For Al2GaInN4 (P-6m2), the pressure was sought at which the calculated change in volume per atom equals -4.135 % within 0.100 %. All runs used r2SCAN in VASP. Only the settings 2, 4, 6 and 8 GPa were accessible in the calculations.

The first run, at 6 GPa, gives -3.158 %.

With the result too high and no direction yet known, a second calculation at 8 GPa gives -4.077 %. Since this is within the tolerance, no further runs are needed, and the search is complete after two runs.